Which of 14 films with (100) faces that contain sulfur has an ionisation energy of 5.109 eV, to within 0.090 eV? We calculate the ionisation energy with PBE in GPAW, one candidate at a time. The mean nearest-neighbour distance of each candidate is known from earlier calculations and is listed below.

```
candidate	crystal structure	film	mean nearest-neighbour distance (Å)
NaBiS2(100)	Fdd2	8.1 Å	2.62
Si3S2O4(100)	–	8 Å, S at the surface	1.74
PdSeS(100)	Pca2_1	5.8 Å	2.28
CsRbGa2S4(100)	C2	17.7 Å	2.60
Al2SeS(100)	Pmn2_1	11.2 Å	2.31
CuAgAs2S2(100)	Pmn2_1	5.8 Å	2.27
CdBiS2Br(100)	C2/m	13.3 Å	2.61
Zr2Ti2SO7(100)	–	8 Å, S at the surface	1.96
Pb6SeS5(100)	C2/m	19.2 Å	2.87
Zn3SO2(100)	Imm2	5.2 Å	1.98
In2TeS(100)	Pmn2_1	8.5 Å	2.58
CsGaS2(100)	C2/c	10.7 Å	2.60
TlBiSeS(100)	C2/m	15.1 Å	2.91
In2SeS2(100)	C2	19.8 Å	2.58
```

Earlier results for films with (100) faces that contain sulfur show that those with a larger mean nearest-neighbour distance mostly have a lower ionisation energy. We use this to guide the choice. Our first candidate, NaBiS2(100), has an ionisation energy of 4.863 eV. The value lies below the target. Moving to a smaller mean nearest-neighbour distance, we calculate In2TeS(100), whose mean nearest-neighbour distance is 2.58 Å, and get 5.310 eV. Too high, then, and so the next candidate should have a larger mean nearest-neighbour distance. We take CdBiS2Br(100) (2.61 Å) and find 5.098 eV. This crystal meets the requirement, which completes the search.